The question addressed is which pressure brings the volume per atom of Cu5W (P6_322) to 11.96 Å³, within 0.03 Å³. Answers are obtained from WC calculations carried out in SIESTA 5.4.2. Calculations are available only at the following settings: 0, 3, 6, 9 and 12 GPa.

The initial setting is 0 GPa. This gives 12.15 Å³. The result up to this point is too high. Given that pressure lowers the volume per atom, the setting 3 GPa is examined next. It gives 11.97 Å³. This value satisfies the tolerance, and the search therefore ends.